Finding the biaxial strain in the (10-10) plane that gives MgCdS2 (P3m1) the wanted density

At which biaxial strain in the (10-10) plane does the density of MgCdS2 (P3m1) come to 3.49 g/cm³, within 0.01 g/cm³? Calculations with PBEsol in Quantum ESPRESSO answer this. For this exercise, the available settings are limited to -1, 0, +1 and +2 %.

We start at 0 % and obtain 3.52 g/cm³.

So far the result is too high, and it is known that stretching a crystal usually lowers its density. The search therefore continues with +1 % and obtains 3.49 g/cm³. Since this is within the tolerance, no further runs are needed. In total the search took two runs.